Using PET-OMAD-S in UPET, we calculate the Young's modulus of one candidate after another from 10 crystals of space group P4/mmm until one comes within 8.0 GPa of 409.6 GPa. The following table shows the mean nearest-neighbour distance of the candidates, as found in earlier calculations.

<table>
<tr><th>candidate</th><th>mean nearest-neighbour distance (Å)</th></tr>
<tr><td>ScZrN2</td><td>2.2461</td></tr>
<tr><td>NaBi</td><td>3.3876</td></tr>
<tr><td>Cs2InAgI6</td><td>3.1204</td></tr>
<tr><td>Ti2TaBi</td><td>2.8580</td></tr>
<tr><td>Sr2TeSe</td><td>3.2100</td></tr>
<tr><td>K3I2Br</td><td>3.5645</td></tr>
<tr><td>Nb2SiN</td><td>2.3800</td></tr>
<tr><td>W2SiC</td><td>2.3385</td></tr>
<tr><td>YMg2SbC</td><td>2.4441</td></tr>
<tr><td>LaPbS2</td><td>2.9283</td></tr>
</table>

Earlier results for crystals of space group P4/mmm show that those with a larger mean nearest-neighbour distance mostly have a lower Young's modulus. This guides the choice of the next candidate.

1. We start with W2SiC. Its Young's modulus is 163.8 GPa.
2. That is too low, so the next candidate is a crystal with a smaller mean nearest-neighbour distance: ScZrN2, whose mean nearest-neighbour distance is 2.2461 Å. It gives 404.2 GPa.

The result fits the target, so this is the crystal in question. In all, two runs were made.